The target is a volume per atom of 16.863 Å³ for Ag3Pd3Sn2 (Pmm2), within 0.020 Å³, and the setting to be found is the biaxial strain in the (100) plane. All runs use r2SCAN in VASP. Runs are possible at -2.4, -1.6, -0.8 and 0 % and at no other setting.

The search begins at -1.6 %. The result is 16.998 Å³.

So far the result is too high. It is known that stretching a crystal usually gives it more volume, and this points to -2.4 % as the next setting. That run gives 16.865 Å³.

This is within the tolerance, so the search ends here after two runs.